Which of 13 crystals of space group P4/mmm that contain ruthenium has a density of 6.899 g/cm³, within 0.300 g/cm³? This was determined by calculating the density of one candidate at a time in the unnamed code with r2SCAN. The mean atomic mass is already known for every candidate and is listed below.

| candidate | mean atomic mass (u) |
|---|---|
| ScRuBi2O6 | 66.0 |
| Al5Co4Ru | 47.2 |
| VRuSi4 | 44.1 |
| TiTa3Ru2 | 132.1 |
| Ti2TaRu3 | 96.6 |
| MnCo2Ni2Pt2Ru | 97.7 |
| Nb2CuRu | 87.6 |
| Ta3GaRu2 | 135.8 |
| Ti3Ru2Mo | 73.6 |
| NbRuPb2O6 | 70.4 |
| TaCo2Ru | 100.0 |
| Ti3Ru2W | 88.3 |
| Ba2RuPbO6 | 67.9 |

Previous results on crystals of space group P4/mmm that contain ruthenium were used as a guide. For these, a higher mean atomic mass has mostly been accompanied by a higher density. Ti3Ru2W was calculated first and gives 9.836 g/cm³. To bring the result down, ScRuBi2O6 was tried, having a lower mean atomic mass of 66.0 u. It gives 8.599 g/cm³. Too high a value is obtained, so the search moves to a lower mean atomic mass. Al5Co4Ru, at 47.2 u, gives 6.691 g/cm³. The search therefore stops here, since this is the crystal that was sought.